At what biaxial strain in the (001) plane does the volume per atom of ZnBe5O6 (Cm) reach 7.51 Å³, within 0.02 Å³? Calculations with SevenNet-0+D3(BJ) in SevenNet 0.13.0 answer this. Runs are available only at -1, 0, +1 and +2 %.

The search starts at 0 %. The result there is 7.63 Å³. A value that is too high calls for a change of setting. It is known that stretching a crystal usually gives it more volume. This points to −1 %. With −1 %, the value is 7.52 Å³. This lies close enough to the target of 7.51 Å³. The search stops after two runs.